Which strain along [100] under uniaxial stress gives Zr2HfCo6Si6 (C2/m) a uniaxial stress of 3.631 GPa, to within 0.400 GPa? Calculations with PBE in VASP 6.6.1 are used to find out. Consider only -1.5, -0.75, +0.75 and +1.5 %, since runs at any other setting are not possible here.

A first calculation at −0.75 % gives −2.000 GPa.
With the value too low, the next setting is chosen on the side indicated by the fact that more stretching needs more tensile stress. This is +0.75 %, and the result is 1.970 GPa.
A straight line through the last two runs reaches the target at about +1.38 %. The nearest available setting is +1.5 %, which gives 3.905 GPa.
The result is within the tolerance of the target value, so no further run is needed. The search took three runs.